The task is to find the share of O replaced by S at which ZnO (zinc blende) has a longitudinal speed of sound of 5.809 km/s. A deviation of 0.020 km/s is allowed. Each run is a calculation with PBE, done in VASP 6.6.1. The runs can be done at 0, 25, 50, 75 and 100 %. No other settings are possible.

Start with 50 %. The calculation returns 5.472 km/s. Too low. With one point we cannot tell which way to move. So we try 0 %. The result is 5.805 km/s. This meets the target of 5.809 km/s within the tolerance. The search took two runs.